At which share of W replaced by Nb does W2SeS3 (single layer) have a mean nearest-neighbour distance of 2.463 Å, within 0.003 Å? Calculations with PBE in VASP provide the answer. We cannot choose the setting freely, because runs are possible only at 0, 25, 50, 75 and 100 %.

The search begins at 100 %, where the value is 2.500 Å.

Since the first run, made at the end of the range, gave a value that was too high, every setting that could lower it lies on the same side. We take 50 % next and find 2.453 Å.

The target thus lies between the results at 50 % and 100 %, so the next run is at 75 %, between the two. It gives 2.463 Å.

This result is close enough to the target of 2.463 Å, and the search stops after three runs.